We ask at which pressure the lattice parameter a of YZrHf2 (P-6m2) reaches 3.2348 Å, within 0.0009 Å, and answer with vdW-DF-C09 calculations in SIESTA 5.4.2. Runs are available at 0, 0.5, 1 and 1.5 GPa and at no other setting.

A first calculation at 0 GPa gives 3.2404 Å. With the value too high, the study turns to the side that the physics favours, because pressure usually shortens the lattice parameters. It runs 0.5 GPa and obtains 3.2343 Å.

The value is close enough to the target, so the search concludes after two runs. From an interpolation between the runs, we estimate that 0.459 GPa gives exactly 3.2348 Å.